This brief searches 9 films with (001) faces for an electron affinity of 4.146 eV within 0.080 eV. Candidates are calculated one by one with r2SCAN in GPAW 26.7.0. Earlier calculations supply the band gap for the candidates, tabulated here.

| candidate | crystal structure | film | band gap (eV) |
|---|---|---|---|
| CaC2(001) | I4/mmm | 9.5 Å | 2.130 |
| BaSe(001) | rock salt | 16.7 Å | 2.272 |
| KSbS2(001) | C2/c | 11.7 Å | 1.650 |
| SrSnTe2(001) | – | 13 Å, Sn at the surface | 0.940 |
| MgTiO3(001) | C2/m | 12.7 Å | 3.373 |
| ZrGeO4(001) | I4_1/a | 7.9 Å | 4.494 |
| NbAlO4(001) | C2/m | 18.5 Å | 3.668 |
| MgH2(001) | rutile | 13.5 Å | 3.983 |
| Pb3Se2S(001) | Immm | 19.2 Å | 0.478 |

The choice is guided by earlier results for films with (001) faces: where the band gap is larger, the electron affinity is mostly smaller.

A first calculation, for BaSe(001), gives 2.149 eV. The last result is too low, so a crystal with a smaller band gap comes next: Pb3Se2S(001), at 0.478 eV. It gives 4.118 eV. The search ends with this crystal, which meets the target after two runs.